### Which share of Ge replaced by Si brings the formation energy of VMoGe4 (Cmme) to a set value

At which share of Ge replaced by Si does VMoGe4 (Cmme) have a formation energy of -0.371 eV/atom, within 0.020 eV/atom? To find out, we run BEEF-vdW calculations in VASP 6.6.1 at several settings. Calculations are available only at 0, 25, 50, 87.5 and 100 %, so the answer has to be chosen from among these settings.

Starting at 50 %, the result is -0.227 eV/atom. That lies above the target. To learn which way to move, we add a run at 0 %, which gives -0.090 eV/atom. This moved away from the target, so we turn round and try 100 %, on the other side, obtaining -0.435 eV/atom. Taking the last two runs as points on a straight line puts the target at roughly 81 %. Running at 87.5 %, as near to that as the settings allow, gives -0.380 eV/atom. With this result inside the tolerance, the search is finished.